Tuning the mean nearest-neighbour distance of Al3Cu4Ag3 (P3m1) through the biaxial strain in the (0001) plane

At which biaxial strain in the (0001) plane does the mean nearest-neighbour distance of Al3Cu4Ag3 (P3m1) come to 2.5974 Å, within 0.0008 Å? Calculations with PBEsol in VASP 6.6.1 answer this. Results are available for 0, +1.5, +3 and +4.5 %, and nowhere in between.

At +3 %, the starting run gives 2.5927 Å.
The value is below the target. With only one run, the direction is not yet known, so +1.5 % is tried next and gives 2.5977 Å.
This is within the tolerance, so the search ends here.
Interpolated between the runs, +1.59 % is roughly where exactly 2.5974 Å would be reached.